## Biaxial strain in the (110) plane needed to reach a target minimum direct gap in CaF2 (fluorite)

For CaF2 (fluorite), the question is which biaxial strain in the (110) plane gives a minimum direct gap of 9.651 eV, within 0.010 eV. Calculations with HSE06, run in VASP, are used to answer it. The data set covers the settings -3, -1.5, 0, +1.5 and +3 % and no others.

A first calculation at -3 % yields 9.687 eV. The search began at one boundary of the settings, where the value proved too high. Moving to the only side left, it tries 0 % and finds 9.614 eV.

Drawing a straight line through the last two points gives about -1.5 % for the target. The nearest setting we can use is -1.5 %. It gives 9.657 eV. This is close enough to 9.651 eV to stop, after three runs in total.